The goal is to find the biaxial strain in the (001) plane that brings the volume per atom of GeSnSeS3 (P1) to 28.191 Å³, with a tolerance of 0.050 Å³. Each run is an rSCAN calculation in VASP 6.6.1. The settings you can choose from are -1.5, 0, +1.5 and +3 %, and nothing in between can be run.

The first run, at 0 %, gives 27.471 Å³. At this point the result is too low, and stretching a crystal usually gives it more volume. The search therefore continues with +3 %, which yields 28.169 Å³. That meets the target of 28.191 Å³ within the tolerance, and the search ends.